The volume per atom of Ti (P6/mmm) is to be brought to 16.68 Å³, within 0.02 Å³, by adjusting the biaxial strain in the (0001) plane. Each run is a PET-OMat-S calculation in UPET 0.3.1. Runs can be performed only at -1.5, -1, -0.5 and 0 %.

A first run at 0 % gives 17.14 Å³.

The search has so far produced a value that is too high. Because stretching a crystal usually gives it more volume, it proceeds to -0.5 %, where the result is 16.99 Å³.

Linear estimation from the last two runs suggests -1.53 %. Taking the nearest available setting, -1.5 %, one obtains 16.68 Å³.

The result meets the target within the tolerance, and the search stops here, after three runs.

All runs are summarised in the table below, in chronological order.

```
strain (%)  volume per atom (Å³)
0                          17.14
-0.5                       16.99
-1.5                       16.68
```